A search over crystals that contain niobium for a chosen value of Young's modulus

Among 13 crystals that contain niobium, we look for one with a Young's modulus of 429 GPa, within 10 GPa. The Young's modulus is calculated with PET-OMat-S in UPET for one candidate after another. Earlier calculations give the following values of formation energy for the candidates.

```
candidate          formation energy (eV/atom)
ZrNb3Si4 (Pm)                          -0.663
TaNbS8 (P422)                          -0.550
Ti3NbCo12 (Cmmm)                       -0.239
Nb2MnFe (P4/mmm)                       -0.078
Hf4NbC5 (I4/mmm)                       -0.919
TaNb4N5 (R-3m)                         -0.909
TaNb7C2N2 (Pm)                         -0.668
TaNbAs2 (Imm2)                         -0.591
Hf2TiNbSi4 (Pmmm)                      -0.430
TiNbN2 (P-6m2)                         -1.345
NbW2C3 (P6_3/mmc)                      -0.050
NbMo3N4 (P2/m)                         -0.598
NbGa12 (Im-3)                          -0.047
```

A useful guide comes from earlier results for crystals that contain niobium. Those with a higher formation energy mostly have a lower Young's modulus, so we pick candidates with this in mind.

First we calculate ZrNb3Si4 and find 256 GPa.

Since we are below the target, we choose a crystal with a lower formation energy. Hf4NbC5, at -0.919 eV/atom, gives 425 GPa.

The search is finished, since this crystal comes close enough to 429 GPa. It took two runs.